A search over the strain along [001] under uniaxial stress for a target basal-plane lattice thermal conductivity at 300 K in AlIn2N3 (I-4m2)

Here I looked for the strain along [001] under uniaxial stress that gives AlIn2N3 (I-4m2) a basal-plane lattice thermal conductivity at 300 K of 75.32 W/(m K), allowing a deviation of 0.20 W/(m K). All runs used PET-OMat-S in UPET 0.3.1. Keep in mind that we can only run the calculations at 0, +1.2, +2.4 and +3.6 %, so the answer has to be one of those settings.

I started at +3.6 %, which gives 70.94 W/(m K). Starting at an extreme setting has a useful consequence here: the value was too low, so every remaining candidate lies on the same side. The next run used +1.2 % and returned 74.40 W/(m K). Drawing a straight line through the last two results puts the target at roughly +0.6 %. The closest setting I could use is 0 %, and it gives 75.24 W/(m K). This result is within the tolerance, which ends the search.